Here, vdW-DF-cx calculations in SIESTA 5.4.2 locate the biaxial strain in the (0001) plane that gives ZrBr (R-3m) a Fermi velocity of 1.83 ×10⁵ m/s to within 0.03 ×10⁵ m/s. Runs are possible at 0, +0.8, +1.6 and +2.4 % only.

The search begins at 0 %, which yields 1.89 ×10⁵ m/s. The first result, from a setting at the end of the range, lies above the target. The remaining settings all lie on one side, and the search picks +1.6 % from them. This run returns 1.66 ×10⁵ m/s. The runs at 0 % and +1.6 % enclose the target. A run at +0.8 %, between them, gives 1.75 ×10⁵ m/s. The search ends without a match. The results for 0 % and +0.8 %, two adjacent settings, enclose 1.83 ×10⁵ m/s but both miss the tolerance. Of the two, 0 % comes closest with 1.89 ×10⁵ m/s. Interpolating linearly between them gives an estimate of about +0.34 %.

The runs above are summarized in the next table, in the order in which they took place.

| strain (%) | mean Fermi velocity (×10⁵ m/s) |
|---|---|
| 0 | 1.89 |
| 1.6 | 1.66 |
| 0.8 | 1.75 |